### Searching crystals of two elements for a chosen effective hole mass

The task: find, among 14 crystals of two elements, a crystal whose effective hole mass comes within 0.060 mₑ of 0.900 mₑ. CP2K 2026.2 computes one candidate after the other with rev-vdW-DF2.

The table below shows the minimum direct gap of every candidate, taken from earlier calculations.

```
candidate         minimum direct gap (eV)
SiGe2 (Imma)                         0.43
Si2Sn (Imm2)                         0.76
CaF2 (fluorite)                      7.29
SiSe2 (Ibam)                         1.71
InCl (I4/mmm)                        1.61
SiSe2 (C222_1)                       1.71
MoTe2 (P6_3/mmc)                     0.96
BaSe3 (P4/mbm)                       0.96
SiGe2 (I-4m2)                        0.56
WSe2 (P6_3/mmc)                      1.51
MoO3 (Pnma)                          2.60
BP (wurtzite)                        2.82
HgCl (I4/mmm)                        2.73
HfS2 (P4_2/nmc)                      0.81
```

Among crystals of two elements, a larger minimum direct gap mostly goes with a larger effective hole mass, according to earlier results. The search uses this to pick its next candidate. SiGe2 (Imma) goes first, with an effective hole mass of 0.081 mₑ. To raise the value, we try MoO3, with a minimum direct gap of 2.60 eV, which is larger. It returns 1.663 mₑ. Drawing a straight line through the latest two points, we expect the target at a minimum direct gap of about 1.55 eV. WSe2, with 1.51 eV, is the nearest choice and returns 0.869 mₑ. The result meets the target of 0.900 mₑ, so this crystal is the answer.